Calculations with PBE, done in SIESTA, are used to find the thickness of a film with (111) faces at which the electron affinity of CdF2 (fluorite) comes to 5.02 eV, within a tolerance of 0.01 eV. For reference, the available settings are 9.5, 12.7, 15.9 and 19 Å, and no others.

We begin at 15.9 Å, which gives 4.99 eV. That lies too low. To see how the value responds, a second run follows at 19 Å, giving 5.02 eV. The value is now close enough to 5.02 eV, and the search ends after two runs.